Screening crystals of space group R-3m to match a target minimum direct gap

Which of 9 crystals of space group R-3m had a minimum direct gap of 3.6 eV, within 0.1 eV? To find out, we calculated the minimum direct gap of one candidate at a time, using LDA in GPAW.

The table below lists the mean atomic mass of each candidate, which was already known before the search.

| candidate | mean atomic mass (u) |
|---|---|
| RbYO2 | 51.6 |
| LiYTe2 | 87.8 |
| LuTlS2 | 110.9 |
| CsICl2 | 82.7 |
| Na2ICl | 52.1 |
| KBiS2 | 78.0 |
| LiBiSe2 | 93.5 |
| RbLuS2 | 81.1 |
| InAuS2 | 94.0 |

Our choice was guided by earlier results for crystals of space group R-3m. In those, a higher mean atomic mass had mostly come with a smaller minimum direct gap. As the first candidate we took KBiS2. The result was 1.6 eV. Too low. We moved to a crystal with a lower mean atomic mass and chose RbYO2, at 51.6 u. Its result was 3.6 eV. The value lay within the tolerance, so this crystal was the one, and the search was complete after two runs.